Which share of Te replaced by P gives LaTe (rock salt) a volume per atom of 34.527 Å³, within 0.300 Å³, is determined here by calculations with optB88-vdW in CP2K. Runs could be performed at 0, 25, 50, 75 and 100 % and at no other settings.

At 75 %, the first run yields 29.571 Å³. A second run at 50 % is needed, because the value is too low and one run does not reveal which way to move. It gives 31.227 Å³.

Drawing a straight line through the last two results puts the target near 0 %, so the next run is at 0 %, the closest setting available. It gives 34.573 Å³. Since this is within the tolerance of the target value, the search was complete after three runs.

Below, each of the runs described in this section is listed in the order in which it was made.

| share replaced (%) | volume per atom (Å³) |
|---|---|
| 75 | 29.571 |
| 50 | 31.227 |
| 0 | 34.573 |